This section searches 9 crystals that contain germanium for one with a minimum direct gap of 3.85 eV. A deviation of 0.10 eV is allowed. Each candidate is calculated separately with r2SCAN in GPAW.

The mean atomic mass does not need to be calculated. The table lists it for every candidate.

<table>
<tr><th>candidate</th><th>structure</th><th>mean atomic mass (u)</th></tr>
<tr><td>MgGeO3</td><td>Pnma</td><td>29.0</td></tr>
<tr><td>Si3GeO8</td><td>P3m1</td><td>23.7</td></tr>
<tr><td>SiGeSnS6</td><td>Cc</td><td>45.8</td></tr>
<tr><td>SrGeTeO6</td><td>P312</td><td>42.6</td></tr>
<tr><td>Si9Ge7</td><td>P3m1</td><td>47.6</td></tr>
<tr><td>HfGe4SnO8</td><td>P2/m</td><td>51.1</td></tr>
<tr><td>Si5Ge7</td><td>P3m1</td><td>54.1</td></tr>
<tr><td>Ag2GePbS4</td><td>Ama2</td><td>78.0</td></tr>
<tr><td>Ge2Bi2Se5</td><td>Cm</td><td>106.5</td></tr>
</table>

We use a trend to guide the search. For crystals that contain germanium, earlier results link a higher mean atomic mass to a smaller minimum direct gap in most cases.

1. I started with Si3GeO8. The calculation gives 5.53 eV.
2. This result is too high. So the next candidate should have a higher mean atomic mass. I chose Si9Ge7, with a mean atomic mass of 47.6 u. It gives 0.65 eV.
3. A straight line through the last two results puts the target at a mean atomic mass of about 31.9 u. Of the remaining candidates, MgGeO3 comes nearest, with 29.0 u. It gives 3.81 eV.

This crystal meets the target. No further candidates need to be checked.